Here is the search for a Debye temperature of 300.46 K, within 4.00 K, among 13 crystals of four elements. Each candidate was calculated in turn with EAM in LAMMPS. I have listed the volume per atom for every candidate below, as known from earlier calculations.

```
candidate    structure  volume per atom (Å³)
FeCoNiPt          Pmm2                 11.77
TaCo3Ni3Mo          Pm                 12.10
Fe4NiPd2Pt        C2/m                 12.68
Fe3NiPdPt         Pmm2                 12.46
FeCoNiCu        Pmn2_1                 11.42
Fe2CoNi2Pt3       Pmmm                 12.22
Fe2CoNi4Pd        Pmma                 11.71
Fe2Ni8PdPt          Pm                 11.53
FeCoNiPt          P2/m                 11.58
Fe2NiCu4Pt        Amm2                 11.71
FeNiPdPt           R3m                 13.08
Fe2Ni3Pd2Pt       Pmm2                 12.50
FeCoNi2Pt4        Pmmm                 12.73
```

For crystals of four elements, previous results suggest that the volume per atom and the Debye temperature mostly move in opposite directions. Candidates with a larger volume per atom should therefore have a lower Debye temperature, and I chose on that basis. I started with Fe2NiCu4Pt, which gave 309.96 K. That is too high, so the next candidate needed a larger volume per atom: TaCo3Ni3Mo, with 12.10 Å³. It gave 297.79 K. That puts it within the tolerance, so I stopped the search with this crystal.